Target: a Debye temperature of 272.2 K, within 10.0 K. Candidates: 14 crystals of three elements. Method: r2SCAN+D3(BJ) in GPAW 26.7.0, one calculation at a time. Each candidate has a known mean nearest-neighbour distance from earlier work. The values are these:

\begin{tabular}{lr}
\hline
candidate & mean nearest-neighbour distance (Å) \\
\hline
AlIn3Sb4 (Pmm2) & 2.7384 \\
AlGa2P3 (I-4m2) & 2.3609 \\
AlBP2 (R3m) & 2.0788 \\
AlIn3As4 (Pmm2) & 2.5379 \\
ZnHgS2 (P6\_3mc) & 2.3712 \\
LiMg2Ag (Heusler) & 2.8500 \\
Na4H3F (Pm-3m) & 2.3447 \\
ZnCdTe2 (P3m1) & 2.6770 \\
HgCdTe2 (P3m1) & 2.8216 \\
AlBAs2 (R3m) & 2.1774 \\
K3NaH4 (Pm-3m) & 2.7120 \\
Zn4TeSe3 (Amm2) & 2.4563 \\
ZnHgSe2 (P6\_3mc) & 2.4914 \\
GaIn3Sb4 (Amm2) & 2.7313 \\
\hline
\end{tabular}

In crystals of three elements, the Debye temperature is mostly lower where the mean nearest-neighbour distance is larger. Earlier results show this, and we use it to choose.

1. The search begins with GaIn3Sb4, whose Debye temperature is 212.8 K.
2. The value falls short. The choice moves to a smaller mean nearest-neighbour distance: ZnCdTe2, at 2.6770 Å. It gives 188.4 K.
3. The result for ZnCdTe2 moved away from the target. This goes against the rule of thumb. So the mean nearest-neighbour distance is not all that counts. The search goes on. Since the result is too low, the next candidate has a smaller mean nearest-neighbour distance. This is AlIn3As4, with 2.5379 Å. Its result: 278.2 K.

AlIn3As4 gives 278.2 K. This meets the target of 272.2 K. The search took three runs.